We looked for a band gap of 3.033 eV, within 0.200 eV, among 9 crystals with the rock-salt structure. One candidate at a time was calculated with PBE0 in VASP 6.6.1. Before these calculations, the structures were relaxed with PBEsol, which is a different method.

Each candidate is listed below with its known mean atomic mass.

```
candidate,mean atomic mass (u)
LiCl,21.2
MgSe,51.6
ZnO,40.7
CdO,64.2
SrTe,107.6
PbSe,143.1
LiBr,43.4
AgCl,71.7
NaI,74.9
```

For crystals with the rock-salt structure, earlier results indicate that the band gap is mostly smaller where the mean atomic mass is higher. The choice of candidates follows this trend. PbSe was calculated first and gave a band gap of 1.351 eV. With the result below the target, we turned to SrTe, whose mean atomic mass of 107.6 u is lower. It yielded 3.053 eV. It is therefore the crystal that was looked for. The search required two runs.